Our goal is a crystal with a work function of 2.65 eV, allowing 0.08 eV either way. There are 11 films with (110) faces that contain calcium to choose from, and each calculation, done with PBEsol in GPAW, covers one of them.

We start from the mean nearest-neighbour distance of the candidates, which earlier calculations provide:

```json
[
  {"candidate": "CaIn2Cd3Au6(110)", "crystal structure": "–", "film": "7 Å, In at the surface", "mean nearest-neighbour distance (Å)": 2.9008},
  {"candidate": "Ca5Mg2(110)", "crystal structure": "–", "film": "14 Å, Mg at the surface", "mean nearest-neighbour distance (Å)": 3.4310},
  {"candidate": "CaCdAu2(110)", "crystal structure": "–", "film": "7 Å, Ca at the surface", "mean nearest-neighbour distance (Å)": 2.9020},
  {"candidate": "CaBe2Ge2(110)", "crystal structure": "P4/nmm", "film": "4.0 Å", "mean nearest-neighbour distance (Å)": 2.3936},
  {"candidate": "CaB6(110)", "crystal structure": "Pm-3m", "film": "14.6 Å", "mean nearest-neighbour distance (Å)": 1.8504},
  {"candidate": "CaCd3Ag2Au6(110)", "crystal structure": "–", "film": "7 Å, Ag at the surface", "mean nearest-neighbour distance (Å)": 2.8272},
  {"candidate": "Ba2Ca5(110)", "crystal structure": "–", "film": "14 Å, Ba at the surface", "mean nearest-neighbour distance (Å)": 3.8023},
  {"candidate": "Ca(110)", "crystal structure": "fcc", "film": "17.4 Å", "mean nearest-neighbour distance (Å)": 3.8191},
  {"candidate": "CaMg2Cd3Au6(110)", "crystal structure": "–", "film": "7 Å, Mg at the surface", "mean nearest-neighbour distance (Å)": 2.8503},
  {"candidate": "Sr2Ca5(110)", "crystal structure": "–", "film": "14 Å, Sr at the surface", "mean nearest-neighbour distance (Å)": 3.8202},
  {"candidate": "BaCaSi4(110)", "crystal structure": "C222_1", "film": "19.5 Å", "mean nearest-neighbour distance (Å)": 2.6300}
]
```

For films with (110) faces that contain calcium, earlier results show the mean nearest-neighbour distance and the work function mostly moving in opposite directions, so a larger mean nearest-neighbour distance suggests a smaller work function. That guides our choice.

The first candidate is CaIn2Cd3Au6(110). Its work function comes out as 4.48 eV. Since the result exceeds the target, the next candidate has a larger mean nearest-neighbour distance. This is Sr2Ca5(110) (3.8202 Å), which gives 2.62 eV. So this crystal is the one we were looking for.